Determination of the strain along [11-20] under uniaxial stress at which MoS2 (P6_3/mmc) reaches a specified volume per atom

The following runs, performed with rev-vdW-DF2 in VASP 6.6.1, seek the strain along [11-20] under uniaxial stress that brings the volume per atom of MoS2 (P6_3/mmc) to 18.065 Å³, with a tolerance of 0.020 Å³. Calculations are available only at the following settings: -1, 0, +1 and +2 %.

Starting at +1 %, the value obtained is 17.950 Å³. So far the result is too low. It is known that stretching a crystal usually gives it more volume. The search therefore moves to +2 %, which yields 18.052 Å³. This value meets the target of 18.065 Å³ within the tolerance, which concludes the search.